Which biaxial strain in the (001) plane gives Zn2Si (antifluorite) a density of 5.322 g/cm³, to within 0.007 g/cm³? Calculations with PBEsol in GPAW are used to find out. Consider only -2, -1, 0, +1 and +2 %, since runs at any other setting are not possible here.

We begin at 0 % and obtain 5.373 g/cm³.

The value so far is too high. Since stretching a crystal usually lowers its density, the next setting is +2 %. It gives 5.306 g/cm³.

The results at 0 % and +2 % bracket the target. A run at +1 % follows and gives 5.327 g/cm³.

This lies within the tolerance, and the search ends.

For reference, every run is collected in the following table, in order of execution.

```json
[
  {"strain (%)": 0, "density (g/cm³)": 5.373},
  {"strain (%)": 2, "density (g/cm³)": 5.306},
  {"strain (%)": 1, "density (g/cm³)": 5.327}
]
```